**Determination of the biaxial strain in its plane at which MoS2 (single layer) attains a prescribed mean nearest-neighbour distance**

At which biaxial strain in its plane does the mean nearest-neighbour distance of MoS2 (single layer) come to 2.4262 Å, within 0.0020 Å? Calculations with PBE, carried out in VASP 6.6.1, are used to answer this. Runs are possible at -2.4, -1.2, 0, +1.2 and +2.4 %, and at no intermediate or other setting.

A first run is made at 0 %. It gives 2.4123 Å. It is known that stretching a crystal usually moves its atoms apart. As the value so far is too low, the next setting lies on the side this indicates, and the run at +1.2 % gives 2.4212 Å.

A straight line through the last two runs reaches the target at about +1.9 %. The nearest available setting is +2.4 %, which gives 2.4306 Å. Neither +1.2 % nor +2.4 % gives a result within the tolerance, although the target of 2.4262 Å lies between them and they are neighbours among the available settings. The nearer one is +2.4 %, with 2.4306 Å. By linear interpolation, the target would be reached at about +1.8 %.